This entry searches for the pressure at which the maximum zone-centre phonon frequency without LO shift of Si5Ge3 (P-43m) is 476 cm⁻¹, allowing 1 cm⁻¹. r2SCAN calculations in the unnamed code supply the values. The calculations can be set up at 0, 0.5, 1, 1.5 and 2 GPa, and at no other settings.

The first run, at 1.5 GPa, gives 483 cm⁻¹.

The result lies above the target, and the direction is not yet known. A run at 0.5 GPa gives 477 cm⁻¹. With this result inside the tolerance, the search is complete after two runs.